We look for a crystal among 8 sulfur-doped crystals whose substitution energy is 2.08 eV, to within 0.10 eV. Candidates are calculated one by one with PBEsol in VASP. For each candidate, the change in volume per atom from earlier calculations is as follows.

```
candidate    crystal structure                     defect  change in volume (%)
MgSiN2                    P3m1  S-doped, cell of 36 atoms                 4.988
La2TiMoN4                P-6m2  S-doped, cell of 32 atoms                 2.781
FeSe2                     Pnnm  S-doped, cell of 24 atoms                -1.145
MgCd5Te3Se3               P3m1  S-doped, cell of 36 atoms                -1.914
AgAsPI                    Pmm2  S-doped, cell of 32 atoms                 2.422
NiTeSe                    P3m1  S-doped, cell of 27 atoms                -1.327
AlGa3PN3                  P3m1  S-doped, cell of 32 atoms                 4.621
Sc3Al2N5                  R-3m  S-doped, cell of 40 atoms                 2.765
```

The choice is guided by what earlier results show for sulfur-doped crystals: where the change in volume per atom is larger, the substitution energy is mostly higher as well.

1. Starting with S-doped La2TiMoN4, we obtain 1.06 eV.
2. Too low. Moving to a larger change in volume per atom, the search takes S-doped MgSiN2, at 4.988 %, which returns 2.13 eV.

So this is the crystal that was looked for, and no further candidates need to be checked.